CoSi2 (fluorite): vary biaxial strain in the (110) plane until the product of resistivity and mean free path is 9.300 ×10⁻¹⁶ Ω m² (tolerance 0.010 ×10⁻¹⁶ Ω m²). Calculated with PBEsol using GPAW 26.7.0. Runs are available only at 0, +1, +2 and +3 %.

The first calculation, at 0 %, gives 9.275 ×10⁻¹⁶ Ω m².

Result of the first run is below the target. That run already sat at the limit of the range, so the search can only move one way. +1 % gives 9.328 ×10⁻¹⁶ Ω m². Result: no setting qualifies. Closest is 0 % with 9.275 ×10⁻¹⁶ Ω m². The target of 9.300 ×10⁻¹⁶ Ω m² lies between the values for 0 % and +1 %, two neighbouring settings, and interpolating linearly between them places it at about +0.5 %.